Tuning the mean nearest-neighbour distance of CdSe (zinc blende) by biaxial strain in the (001) plane

This search looks for the biaxial strain in the (001) plane giving CdSe (zinc blende) a mean nearest-neighbour distance of 2.660 Å, with a tolerance of 0.001 Å. Each run is a PBE+D3(BJ) calculation in Quantum ESPRESSO. Runs can only be done at 0, +0.8, +1.6 and +2.4 %. Nothing in between is available.

First run at +1.6 %: 2.656 Å. Current result too low. Physically, stretching a crystal usually moves its atoms apart. That points towards +2.4 %, which returns 2.660 Å. This meets the target of 2.660 Å to within the tolerance, and the search ends.